# A crystal with a target bulk modulus among crystals of four elements

The question is which of 14 crystals of four elements has a bulk modulus of 96 GPa, within 9 GPa. The bulk modulus is calculated with PET-OMat-S in UPET 0.3.1, one candidate at a time. For each candidate, the volume per atom is known from previous calculations:

```
candidate,volume per atom (Å³)
TiCo4Ir2W (Amm2),12.71
ScAl2In3N6 (Cm),13.88
FeCoNiPt (P2/m),12.47
Na5YSe2S2 (P2_1),26.32
Zn2CrAl3S8 (R-3m),18.22
Y3ScPt4Bi4 (P-43m),25.02
Ni2Pd2Si3Ge (Pm),14.05
Sc2Hf2Cu3Ag (I4mm),17.91
TiNbCoRu (P4mm),14.69
Al2GaInSb4 (Pm),31.71
Li4SiGeTe6 (Cm),30.83
CsRbNi2Cl6 (P-6m2),26.80
TaNbCN (P-6),11.98
CaMgTa2N4 (I-4m2),11.20
```

For crystals of four elements, earlier results show a lower bulk modulus mostly in those with a larger volume per atom. The search follows this.

First candidate: FeCoNiPt, giving 193 GPa.

Above the target. Zn2CrAl3S8 has a larger volume per atom, 18.22 Å³, and gives 86 GPa.

A linear estimate through the last two results puts the volume per atom at about 17.68 Å³. The nearest remaining crystal, Sc2Hf2Cu3Ag at 17.91 Å³, gives 95 GPa.

This crystal is the one being sought, so the search ends after three runs.